# NbW3C2N2 (Pmm2): dependence of the volume per atom on biaxial strain in the (001) plane

The aim is to find the biaxial strain in the (001) plane at which the volume per atom of NbW3C2N2 (Pmm2) equals 10.656 Å³ to within 0.030 Å³. Calculations were performed with PBEsol in VASP. Within this data set, the setting takes the values -2, -1, 0, +1 and +2 % only.

A first run was made at 0 %. It gives 10.349 Å³. The value obtained so far is too low, and stretching a crystal usually gives it more volume. The search therefore moved to +2 %, where the result is 10.655 Å³. With this result inside the tolerance, the search is complete. It required two runs.